Matching a wanted density of states near the Fermi level within crystals that contain cobalt

Target: density of states near the Fermi level of 0.658 states/eV per atom ± 0.030 states/eV per atom among 10 crystals that contain cobalt. Candidates are calculated one by one with LDA in SIESTA. Structures were relaxed beforehand with PBE.

The table lists the mean atomic mass, known beforehand, for each candidate.

```json
[
  {"candidate": "CoMo2S4", "structure": "C2/m", "mean atomic mass (u)": 54.2},
  {"candidate": "Co5Pd", "structure": "P-6m2", "mean atomic mass (u)": 66.8},
  {"candidate": "CoCu", "structure": "P-3m1", "mean atomic mass (u)": 61.2},
  {"candidate": "MnCoPdPt", "structure": "Pmmm", "mean atomic mass (u)": 103.8},
  {"candidate": "CoPdSeO", "structure": "R3m", "mean atomic mass (u)": 65.1},
  {"candidate": "Co2Pd", "structure": "C2/m", "mean atomic mass (u)": 74.8},
  {"candidate": "Fe4Co3", "structure": "R-3m", "mean atomic mass (u)": 57.2},
  {"candidate": "CoPdPtRu", "structure": "Pmmm", "mean atomic mass (u)": 115.4},
  {"candidate": "Al4CoNi2Ru", "structure": "R-3m", "mean atomic mass (u)": 48.2},
  {"candidate": "TiAl2Co", "structure": "I4/mmm", "mean atomic mass (u)": 40.2}
]
```

The choice of candidates follows a trend seen earlier for crystals that contain cobalt. Those with a higher mean atomic mass mostly have a higher density of states near the Fermi level. The first candidate is CoMo2S4. Its density of states near the Fermi level comes out as 0.542 states/eV per atom. To bring the value up, CoPdSeO is chosen for its higher mean atomic mass (65.1 u). Result: 0.750 states/eV per atom. A linear estimate puts the target at a mean atomic mass of about 60.3 u. CoCu comes nearest with 61.2 u and yields 0.636 states/eV per atom. This crystal is the one that was looked for, and the search ends.